### Which of the crystals that contain cobalt has the wanted maximum lasting d-shell moment

The search covers 10 crystals that contain cobalt and seeks a maximum lasting d-shell moment of 0.551 μB, within 0.070 μB. Each step is one PBEsol+DMFT calculation in w2dynamics. Before these calculations, each structure was relaxed with PBEsol. The calculations assume a paramagnet at 600 K. Earlier calculations give the maximum instantaneous d-shell moment of each candidate:

| candidate | structure | max. instantaneous moment of a d shell (μB) |
|---|---|---|
| FeCo2Ni | P2/m | 2.45 |
| CoNi4Cu3O8 | R-3m | 1.76 |
| TaAlCoIr | P4mm | 1.40 |
| TaAlCoRu | P4mm | 1.45 |
| YCo2 | cubic Laves | 1.48 |
| CoCu5 | C2/m | 1.61 |
| CaCo2O6 | P-31m | 1.99 |
| ZnFe2Co4Si | P4/nmm | 2.72 |
| CoNi7 | Fm-3m | 1.78 |
| CoRh | Amm2 | 1.68 |

In earlier results for crystals that contain cobalt, maximum instantaneous d-shell moments and maximum lasting d-shell moments mostly rise together. A larger maximum instantaneous d-shell moment thus suggests a larger maximum lasting d-shell moment.

First candidate: CoNi4Cu3O8, with 1.634 μB. Since the value is too high, the next candidate has a smaller maximum instantaneous d-shell moment: TaAlCoIr, with 1.40 μB. Result: 0.174 μB. By a straight line through the last two points, the target lies near a maximum instantaneous d-shell moment of 1.49 μB. YCo2, with 1.48 μB, comes closest and gives 0.336 μB. Linear estimate from the last two results: maximum instantaneous d-shell moment about 1.59 μB. The nearest remaining candidate, CoCu5 at 1.61 μB, gives 1.053 μB. After four runs, the search ends without a match. The results so far and the rule that guided the search put the wanted maximum instantaneous d-shell moment between 1.48 μB and 1.61 μB, but no untried candidate falls in that range. The closest result was that of YCo2, at 0.336 μB.